## Picking a candidate from sheets that contain iodine with a given electron affinity

Out of 12 sheets that contain iodine, the goal is one with an electron affinity of 3.72 eV, within 0.09 eV. Candidates are calculated one after another with HSE06@PBE in GPAW. Before these calculations, the structures had been relaxed with a different method, PBE+D3(BJ). The band gap of every candidate is available from previous calculations, listed below.

| candidate | form | band gap (eV) |
|---|---|---|
| LaYI2O2 | single layer | 4.8 |
| BiSbI6 | 3 layers | 2.8 |
| BiSbSe2I2 | 2 layers | 2.0 |
| NbIBrO | 2 layers | 1.6 |
| SrPbI2Br2 | single layer | 3.6 |
| MgPb3I8 | single layer | 3.3 |
| SI2O6 | single layer | 3.3 |
| YIO | single layer | 4.7 |
| CdI2 | 2 layers | 3.2 |
| Cd2AsI | single layer | 1.0 |
| Sb2SeSI2 | 2 layers | 2.1 |
| BiIO | 3 layers | 2.3 |

Looking at earlier results for sheets that contain iodine, the ones with a larger band gap mostly show a smaller electron affinity, so the band gap serves as a guide in the choice. The calculation for MgPb3I8, the first candidate, gives 3.28 eV. To bring the value up, the next candidate needs a smaller band gap. That is BiIO, with 2.3 eV, which gives 4.53 eV. The linear estimate through the last two runs is a band gap near 2.9 eV. The best match left is BiSbI6, with 2.8 eV, giving 3.72 eV. So this crystal is the one, found after three runs.